**Finding the thickness of a film with (001) faces for a target mean nearest-neighbour distance in Nb (bcc)**

We look for the thickness of a film with (001) faces at which Nb (bcc) has a mean nearest-neighbour distance of 2.7968 Å. A deviation of up to 0.0040 Å is accepted. The calculations use PBEsol in SIESTA. The available settings are limited to 4.9, 9.8, 14.7 and 19.6 Å.

A first calculation at 14.7 Å yields 2.7854 Å.
This is too low. With one run, the right direction is unknown. The second run uses 9.8 Å. Its result is 2.7649 Å.
The direction was wrong. The next run goes the other way, to 19.6 Å. It gives 2.7971 Å.
This value is close enough to 2.7968 Å. The search ends after three runs.